The maximum zone-centre phonon frequency without LO shift of crystals of space group P-6m2 and a search for a chosen value

My aim was to find a crystal among 13 crystals of space group P-6m2 with a maximum zone-centre phonon frequency without LO shift of 211.71 cm⁻¹, allowing a deviation of 30.00 cm⁻¹. Each candidate was calculated separately with rev-vdW-DF2 in VASP 6.6.1. From earlier calculations, I already knew the bulk modulus of each candidate. These values are listed here:

```
candidate   bulk modulus (GPa)
CrMoS4                    55.7
BP                        70.8
BN                       140.0
WMo3S8                    58.3
BSb                       48.3
BAs                       60.3
TaWTe4                    39.0
GaBP2                     50.2
KSn2AsBr2                 30.6
TiSiC2                   163.0
TaCrS4                    55.0
GePbC2                    60.1
WMo3Te6Se2                42.1
```

My choice was guided by a trend in earlier results for crystals of space group P-6m2: those with a higher bulk modulus mostly also have a higher maximum zone-centre phonon frequency without LO shift.

I started with CrMoS4, which gave 490.45 cm⁻¹. The value was too high. I therefore picked TaWTe4, with a lower bulk modulus of 39.0 GPa, and got 228.27 cm⁻¹. So the answer is TaWTe4, with 228.27 cm⁻¹. This took two runs.